At which strain along [1-100] under uniaxial stress does the band gap of ScAl2N3 (P3m1) equal 3.07 eV, within 0.01 eV? Calculations with AM05 in VASP 6.6.1 settle it. All structures had first been relaxed with PBEsol. Only 0, +1.5, +3 and +4.5 % can be used. Other settings are not available for runs.

A first calculation at 0 % gives 2.96 eV. No setting lies past the one used first. That first value was too low. The search can therefore move in one direction only. It moves to +1.5 %, which gives 3.01 eV. A straight line through the last two runs reaches the target at about +3.3 %. The nearest available setting is +3 %. It gives 3.07 eV. The result meets the target of 3.07 eV within the tolerance. The search stops after three runs.